We search 12 crystals of two elements for one with an effective electron mass of 0.39 mₑ to within 0.03 mₑ. Candidates are calculated one after another using r2SCAN+rVV10 in VASP 6.6.1.

The band gap of each candidate is known from earlier calculations and is listed in the following table.

| candidate | structure | band gap (eV) |
|---|---|---|
| MgS | Cmcm | 3.40 |
| BiBr3 | P-31m | 2.94 |
| BN | Fmm2 | 3.88 |
| HfO2 | fluorite | 4.34 |
| WTe2 | P6_3/mmc | 0.99 |
| B2Se3 | R-3c | 1.22 |
| ZnO | rock salt | 1.52 |
| B2S3 | R-3c | 1.53 |
| CS2 | Pa-3 | 3.38 |
| Ge3N4 | I-43d | 2.27 |
| Zr3N4 | I-43d | 1.87 |
| InSe | P6_3/mmc | 0.83 |

Earlier results for crystals of two elements show a tendency for the effective electron mass to be larger when the band gap is larger. This is used to guide the selection. The search begins with Zr3N4. Its effective electron mass is 0.60 mₑ. Since the result is too high, the next candidate should have a smaller band gap. We choose ZnO, with 1.52 eV, and obtain 0.21 mₑ. The last two results define a straight line that reaches the target at a band gap of about 1.68 eV. The nearest candidate still available is B2S3, with 1.53 eV, and its result is 0.38 mₑ. With 0.38 mₑ, B2S3 meets the target, so three runs were needed in total.